## Finding the pressure at which Ag2I3 (R-3c) reaches a given lattice parameter c

Problem: find the pressure for which the lattice parameter c of Ag2I3 (R-3c) equals 20.5743 Å within a tolerance of 0.0400 Å. Calculations use PET-MAD-S 1.6 in UPET 0.3.1. Consider only 0, 2, 4 and 8 GPa, since runs at any other setting are not possible here.

Start with 8 GPa. The result is 19.6734 Å.
The value so far is too low. Since pressure usually shortens the lattice parameters, the next setting is 4 GPa. It gives 19.9397 Å.
The last step went the right way but not far enough. The next run is at 2 GPa, further on, and gives 20.1388 Å.
A linear estimate based on the last two runs gives about −2.4 GPa. At 0 GPa, the nearest available setting, the result is 20.5597 Å.
This lies within the tolerance, and the search ends.